There are 12 crystals that contain erbium to choose from. We want one whose maximum atomic spin moment is 2.859 μB, within 0.020 μB, and we calculate one candidate at a time with PBEsol in VASP.

For every candidate, the mean nearest-neighbour distance is already known from earlier calculations. Here they are.

```
candidate,structure,mean nearest-neighbour distance (Å)
ErScGaAu,F-43m,2.98
ErYV2O8,I-4,1.83
ErYGaCd,F-43m,3.13
Cs3ErBr6,Fm-3m,3.11
ErAuSn,half-Heusler,2.88
ErAg4Re,F-43m,2.82
ErZnPb,half-Heusler,2.88
ErYCdAg,F-43m,3.15
KErZnH6,P3m1,1.91
ErVO4,I-4m2,1.91
ErCoAgB2,I-4m2,2.17
ErP2,P6/mmm,2.57
```

We can make use of earlier results for crystals that contain erbium. In those, the mean nearest-neighbour distance and the maximum atomic spin moment mostly move in opposite directions, so a larger mean nearest-neighbour distance points to a smaller maximum atomic spin moment. We start the search with Cs3ErBr6 and obtain 2.743 μB. The value is below the target. We therefore choose ErAg4Re, which has a smaller mean nearest-neighbour distance of 2.82 Å, and obtain 2.543 μB. For ErAg4Re the value went the wrong way, although the rule of thumb said otherwise. The mean nearest-neighbour distance alone does not decide the outcome, and we continue. We are below the target, so the next crystal should have a smaller mean nearest-neighbour distance. KErZnH6 fits, with 1.91 Å, and gives 2.566 μB. That is too low, so next we pick a crystal with a smaller mean nearest-neighbour distance: ErYV2O8, at 1.83 Å. It gives 2.869 μB. This is within the tolerance of the target, so this crystal is the one we were looking for.